The lattice parameter c of Si2GeSn (P31m) depends on the share of Ge replaced by C. We seek the setting that gives 6.6807 Å, within 0.0300 Å, using calculations with PBEsol in the unnamed plane-wave code. Runs may be carried out at 0, 33.3, 66.7 and 100 %, and at no other settings.

Starting at 66.7 %, we obtain 6.2436 Å.

This value is too low. One run alone cannot show which way to go, so we next calculate at 100 %, with the result 6.0908 Å.

The result moved away from the target. A run on the opposite side, at 33.3 %, yields 6.4825 Å.

Since the last step moved toward the target without reaching it, we continue to 0 %, where the result is 6.6987 Å.

This agrees with the target within the tolerance, and the search concludes.